# Which pressure gives ZrTaGe2 (Pmm2) the wanted lattice parameter a

Search over the pressure for ZrTaGe2 (Pmm2), target lattice parameter a 3.0537 Å, tolerance 0.0040 Å. Method PBEsol, program VASP. Available settings for the runs: 0, 2.5, 5 and 10 GPa. No other values can be run.

Run 1, at 5 GPa, gives 3.0124 Å. Current value: too low. Since pressure usually shortens the lattice parameters, the next setting is 2.5 GPa. Result: 3.0326 Å. Straight-line estimate: −0.1 GPa. Next run at the nearest available setting, 0 GPa. Result 3.0547 Å. The target was 3.0537 Å, and this result is within tolerance. Done.